### A crystal with a given isotopically pure lattice thermal conductivity at 300 K among crystals of space group Imm2 that contain arsenic

We search 10 crystals of space group Imm2 that contain arsenic for an isotopically pure lattice thermal conductivity at 300 K of 12.50 W/(m K), allowing 2.00 W/(m K). One candidate at a time is calculated with PET-MAD-S 1.6 in UPET 0.3.1.

The Debye temperature of every candidate is already known from earlier calculations. The table lists these values.

\begin{tabular}{lr}
\hline
candidate & elastic Debye temperature (K) \\
\hline
Al2Ga2InAs5 & 319.7 \\
In5Sb2As3 & 213.3 \\
In5As4P & 236.1 \\
Ga3Sb2As & 273.4 \\
Ga2In3As5 & 265.3 \\
Al3AsP2 & 475.4 \\
Al5As4P & 406.1 \\
Ga5As4P & 337.4 \\
Al5Sb2As3 & 333.3 \\
Al3Sb2As & 307.1 \\
\hline
\end{tabular}

The choice of candidate rests on a trend from earlier results for crystals of space group Imm2 that contain arsenic. Those with a higher Debye temperature mostly show a higher isotopically pure lattice thermal conductivity at 300 K.

The first candidate is Al3Sb2As, with an isotopically pure lattice thermal conductivity at 300 K of 35.43 W/(m K). This is too high, so the next candidate has a lower Debye temperature: In5Sb2As3, at 213.3 K. It gives 9.82 W/(m K). The linear estimate from the last two results places the target near a Debye temperature of 223.1 K. The closest candidate left is In5As4P (236.1 K), which yields 21.53 W/(m K). The search ends without a match. From the results so far and the rule that guided the search, the wanted crystal should have a Debye temperature between 213.3 K and 236.1 K. None of the untried candidates falls in that range. The closest result is that of In5Sb2As3, with 9.82 W/(m K).